Goal: find the biaxial strain in the (001) plane at which Ni2PdPtSi4 (Pm) has a mean nearest-neighbour distance of 2.3597 Å (±0.0004 Å). All runs used PET-OMat-S in UPET. Runs are only available at -1.6, -0.8, 0, +0.8 and +1.6 %.

At +1.6 % the result is 2.3638 Å. Stretching a crystal usually moves its atoms apart. With the current value too high, that points to +0.8 %, and the run there gives 2.3617 Å. The last two runs, joined by a straight line, put the target near +0.04 %. The closest available, 0 %, gives 2.3596 Å. That meets the target of 2.3597 Å within the tolerance, so no further runs are needed.